We have 11 crystals of space group R3m that contain sulfur and want one with an elastic constant C13 of 41.58 GPa, give or take 0.80 GPa. The elastic constant C13 is calculated with r2SCAN, using VASP, for one crystal at a time.

The table below lists the volume per atom of each candidate, taken from earlier calculations.

```
candidate,volume per atom (Å³)
GaHgSbS,27.58
MgCd3Se2S2,26.43
KNbS3,23.88
MgS,22.58
ScCdPS,25.69
CrAgS2,18.29
MgHg3Se2S2,26.97
Cd2TeS,30.19
InCdPS,25.62
Mg2TeS,27.76
AlCdPS,22.48
```

Among crystals of space group R3m that contain sulfur, a larger volume per atom has mostly gone with a lower elastic constant C13 in earlier results. This tells us where to look first. For Mg2TeS, our first candidate, the calculation gives 29.73 GPa. We fell short, so next comes KNbS3, whose volume per atom of 23.88 Å³ is smaller. Its result is 27.11 GPa. Here the rule of thumb fails: KNbS3 takes us further from the target. The volume per atom alone does not decide the result, but we continue. To bring the result up, we pick a crystal with a smaller volume per atom, namely CrAgS2 at 18.29 Å³. The calculation gives 61.82 GPa. A straight line through the last two results puts the target at a volume per atom of about 21.55 Å³. Of the candidates left, AlCdPS comes nearest, with 22.48 Å³, and it gives 46.76 GPa. From the last two results, a straight line suggests a volume per atom of roughly 23.92 Å³. Among the candidates still open, MgS is closest with 22.58 Å³. It gives 41.96 GPa. So this crystal fits the target within the tolerance, and we stop here.